Screening crystals that contain magnesium by volume per atom

This search goes through 13 crystals that contain magnesium looking for a volume per atom of 10.98 Å³ within 0.60 Å³. The volume per atom of each candidate comes from a separate SevenNet-0+D3(BJ) calculation in SevenNet.

To guide the choice, here is the known mean atomic mass of each candidate.

| candidate | mean atomic mass (u) |
|---|---|
| MgZnCdO3 (Cm) | 41.68 |
| MgH2O2 (P-3m1) | 11.66 |
| MgSc4ZnO8 (F-43m) | 28.39 |
| BaSr2MgSi2O8 (P-3m1) | 37.22 |
| Mg2CdSnO4 (Pm) | 42.97 |
| SrMgHfPbO6 (Pmm2) | 59.36 |
| MgMnTe2 (P-4m2) | 83.61 |
| Mg3Sb2 (P-3m1) | 63.29 |
| Mg3ZnCd2Se6 (Cm) | 69.75 |
| Mg2HfSiO6 (R3) | 35.12 |
| MgZnSiO4 (Cm) | 25.97 |
| SrMgHfTiO6 (Pmm2) | 43.43 |
| BaMgAg2P2O8 (P-3m1) | 40.52 |

In earlier results for crystals that contain magnesium, the volume per atom was mostly larger where the mean atomic mass was higher. We use that to pick the next candidate.

First up is MgH2O2. The calculation gives a volume per atom of 8.15 Å³. Too low, so we pick a candidate with a higher mean atomic mass. MgZnSiO4 has 25.97 u and gives 11.24 Å³. Since the value is within the tolerance, this is the crystal the search was meant to find.